## Searching crystals of space group P-4m2 for a target basal-plane product of resistivity and mean free path

The basal-plane product of resistivity and mean free path of 8 crystals of space group P-4m2 is not yet known. One with 13.033 ×10⁻¹⁶ Ω m², within 0.300 ×10⁻¹⁶ Ω m², is wanted. They are calculated one at a time with r2SCAN in the unnamed plane-wave code. The candidates and their volumes per atom from earlier calculations are listed in the table.

```
candidate   volume per atom (Å³)
Zr2GaSb3                    22.6
NbSiC2                      12.4
VWC2                        12.1
Zr2AlSb3                    22.7
In2Ag2SnSb                  25.1
In2Au2SnSb                  24.9
In2Cu2SnSb                  21.8
WSiC2                       11.8
```

For crystals of space group P-4m2, earlier results link volume per atom and basal-plane product of resistivity and mean free path. A larger volume per atom usually comes with a larger basal-plane product of resistivity and mean free path. The next candidate is chosen on this basis.

The search starts with NbSiC2. The result is 8.891 ×10⁻¹⁶ Ω m².

The result is below the target, so a crystal with a larger volume per atom comes next. This is In2Cu2SnSb, with 21.8 Å³. Its result is 12.963 ×10⁻¹⁶ Ω m².

This is the crystal that was sought. The search ends.